Pressure as a means of setting the band gap of MgSiAs2 (I-42d)

This entry records the search for the pressure at which the band gap of MgSiAs2 (I-42d) reaches 1.44 eV, within 0.01 eV. Each run is an r2SCAN calculation performed in the unnamed code. Calculations are available only at the following settings: 0, 0.5, 1 and 2 GPa.

The search begins at 0 GPa, where the result is 1.53 eV.

At the extreme setting used first, the value was too high. This leaves only the settings on one side to be tried. The run at 1 GPa gives 1.48 eV.

A straight line through the last two runs reaches the target at about 1.80 GPa. The nearest available setting is 2 GPa, which gives 1.44 eV.

This lies within the tolerance around the target of 1.44 eV, and the search ends after three runs.